The question is which biaxial strain in the (001) plane gives NbVN2 (Pmm2) a density of 7.129 g/cm³, allowing a deviation of 0.010 g/cm³. I answer it with SIESTA, at the PBE level. I can only run calculations at the following settings: -0.8, 0, +0.8 and +1.6 %.

The run at 0 % comes first and gives 7.212 g/cm³. I next try +1.6 %, because the current value is too high and stretching a crystal usually lowers its density. The run gives 7.045 g/cm³. A linear estimate from the last two runs puts the target near +0.80 %. I run at +0.8 %, the closest available setting, and get 7.128 g/cm³. This meets the target of 7.129 g/cm³ within the tolerance, so no further run is needed.